**Screening crystals of space group I4/mcm for a chosen mean nearest-neighbour distance**

Out of 11 crystals of space group I4/mcm, which has a mean nearest-neighbour distance of 2.0483 Å, within 0.0200 Å? I computed candidates one after another with PBEsol in Quantum ESPRESSO.

The table gives the mean atomic mass, known beforehand for all candidates.

| candidate | mean atomic mass (u) |
|---|---|
| SrTaO3 | 63.31 |
| CuAg2 | 93.10 |
| CaPdF4 | 37.08 |
| CaCuF4 | 29.94 |
| TiSn2 | 95.10 |
| ZrPb3O5 | 88.09 |
| SrMoO3 | 46.31 |
| ZnSnO3 | 46.42 |
| NaHF2 | 15.50 |
| KHBr2 | 49.98 |
| SrZrO3 | 45.37 |

Going by past results for crystals of space group I4/mcm, those with a higher mean atomic mass mostly show a larger mean nearest-neighbour distance, and the candidate is chosen accordingly. CuAg2 goes first and gives a mean nearest-neighbour distance of 2.5499 Å. Too high. A lower mean atomic mass should help, so KHBr2 (49.98 u) comes next and yields 2.1269 Å. A linear estimate from the last two points gives a mean atomic mass of about 41.97 u. SrZrO3 (45.37 u) is nearest and gives 2.1847 Å. SrZrO3 breaks the rule of thumb and moves away from the target. The mean atomic mass isn't everything. Since the value is too high, the next candidate is CaPdF4, whose mean atomic mass is lower (37.08 u). Result: 2.0478 Å. So this one matches 2.0483 Å, and the search ends here.